The strain along [111] under uniaxial stress needed for a target volume per atom in Si3N4 (I-43d)

We want the strain along [111] under uniaxial stress at which Si3N4 (I-43d) has a volume per atom of 9.50 Å³, to within 0.01 Å³. To find it we run PET-OMAD-S in UPET at several settings. Only -2, -1, 0, +1 and +2 % are available as settings for a run.

At 0 % the result is 9.62 Å³. Our last value was too high, and since stretching a crystal usually gives it more volume, we know where to look next. The run at -1 % gives 9.56 Å³. A linear estimate from the last two runs points to about -2.0 %. We run at the closest available setting, -2 %, and get 9.50 Å³. That meets the target of 9.50 Å³ within the tolerance, so no further runs are needed.